At which biaxial strain in the (0001) plane does the minimum direct gap of WMoSe4 (P-6m2) come to 1.15 eV, within a tolerance of 0.02 eV? This is established through calculations with r2SCAN+D3(BJ) using GPAW. For this purpose, computations are limited to the values -1, 0, +1 and +2 %.

A first calculation is carried out at -1 % and returns 1.45 eV.

Because the initial run employed an extreme setting and its result exceeded the target, the search can continue in one direction only. The setting 0 % is taken next and yields 1.35 eV.

A linear estimate based on the last two results places the target near +2.0 %. The run is therefore made at +2 %, the closest available setting, and yields 1.15 eV.

This value lies within the tolerance, and the search concludes.